**Search over biaxial strain in the (111) plane for a target volume per atom of Mg3NF3 (Pm-3m)**

A search was made for the biaxial strain in the (111) plane that brought the volume per atom of Mg3NF3 (Pm-3m) to 11.13 Å³, within 0.03 Å³, using calculations with PET-OMAD-S in UPET 0.3.1. The calculations were restricted to -1.2, 0, +1.2 and +2.4 %, and no other settings were available.

At 0 %, the initial calculation yielded 10.72 Å³.

The current value was too low, and because stretching a crystal usually gives it more volume, the search turned to the side this implied. At +2.4 % the result was 11.12 Å³.

This value satisfied the tolerance set for the target, and the search finished after two runs in total.